Target: a maximum zone-centre phonon frequency without LO shift of 498 cm⁻¹, within 40 cm⁻¹, among 16 crystals of space group Pm-3m. Candidates are computed in turn with r2SCAN in VASP. Earlier calculations already provide the volumes per atom of the candidates, shown here:

```
candidate  volume per atom (Å³)
Ca3SbN                   22.952
Li3BrO                   12.382
Cr3GaN                   11.003
CaB6                     10.135
Sn4Se3S                  26.339
SrB6                     10.517
GaCd3N                   19.395
Sc3AlO                   16.813
Cd3HgO4                  13.532
Mn3RhN                   10.344
Ag4Br3Cl                 23.489
Pd3PtSi8                 16.021
NbV3C4                    9.614
Pb3SbN                   26.228
CaCd3O4                  13.320
ZrV3C4                   10.034
```

Among crystals of space group Pm-3m, those whose volume per atom is larger have mostly shown a lower maximum zone-centre phonon frequency without LO shift in earlier results. The search uses this as a guide.

The first candidate, SrB6, gives 1208 cm⁻¹. To come down, the next choice is Ca3SbN, whose volume per atom of 22.952 Å³ is larger. It gives 326 cm⁻¹. A straight line through the last two results puts the target at a volume per atom of about 20.527 Å³. Of those left, GaCd3N comes nearest (19.395 Å³) and gives 375 cm⁻¹. To go up, the next choice is Sc3AlO, whose volume per atom of 16.813 Å³ is smaller. It gives 497 cm⁻¹. This crystal is the one the search was looking for.